The electron affinity of CdZnS2 (P3m1) should come to 3.252 eV, within 0.030 eV. The thickness of a film with (11-20) faces that achieves this is sought with revPBE in GPAW. Before these calculations, all structures had been relaxed with PBEsol. The available settings are 3.9, 5.9, 7.9 and 9.8 Å, and nothing in between can be run.

A first calculation at 9.8 Å returns 3.848 eV. Already at an end of the range, the first run gave a value that is too high. That leaves settings on one side only. Next is 7.9 Å, which gives 3.803 eV. The last step went the right way but not far enough. Next comes 5.9 Å, further on. It gives 3.637 eV. Right direction, too short a step. Moving on to 3.9 Å gives 3.260 eV. Close enough to 3.252 eV. The search stops after four runs.